The question addressed by these PET-MAD-S 1.6 calculations in UPET is at which share of P replaced by Sb the lattice parameter a of AlGa7As5P3 (Pm) equals 6.841 Å, within a tolerance of 0.020 Å. Only the settings 0, 33.3, 66.7 and 100 % were available for the runs.

The first run, at 33.3 %, gives 6.958 Å.
To learn which way the value moves, a second run is made at 66.7 %, since the result so far is too high. This run gives 7.065 Å.
Turning back past the earlier setting, the next run at 0 % yields 6.846 Å, as the previous step moved away from the target.
This meets the target of 6.841 Å within the tolerance, so the search stops after three runs.